In this exercise we ask at which biaxial strain in the (001) plane the volume per atom of Zr2Ni (I4/mcm) reaches 18.01 Å³, within 0.03 Å³. We answer it with PET-OMAD-S calculations in UPET. Keep in mind that results can be obtained for 0, +1, +2 and +3 % only, so those are the settings we can check.

At +1 %, the first calculation gives 17.84 Å³. So far the result is too low. Here it helps that stretching a crystal usually gives it more volume. Following that, we move to +3 %, which gives 18.20 Å³.

The last two runs define a straight line that meets the target at around +1.9 %. At +2 %, the closest setting, we get 18.01 Å³. This is within the tolerance, so the search ends here.